### A search over the biaxial strain in the (001) plane for a given mean nearest-neighbour distance of ZrHfSiGeO8 (I-4)

The exercise asked at which biaxial strain in the (001) plane the mean nearest-neighbour distance of ZrHfSiGeO8 (I-4) reached 1.776 Å, within 0.001 Å. Calculations with PET-MAD-S 1.6+D3(BJ) in UPET were used to answer it. Calculations were limited to the settings -1.6, -0.8, 0, +0.8 and +1.6 %.

We began at −0.8 % and obtained 1.772 Å.

At this stage the value was too low. It is known that stretching a crystal usually moves its atoms apart. The search therefore continued with 0 %, and the result was 1.779 Å.

The settings −0.8 % and 0 % were neighbours, and the target of 1.776 Å lay between their results. Neither result fell within the tolerance, so the search ended without a match. The closer of the two was 0 %, with 1.779 Å. A straight line between the two results reached the target at about −0.34 %.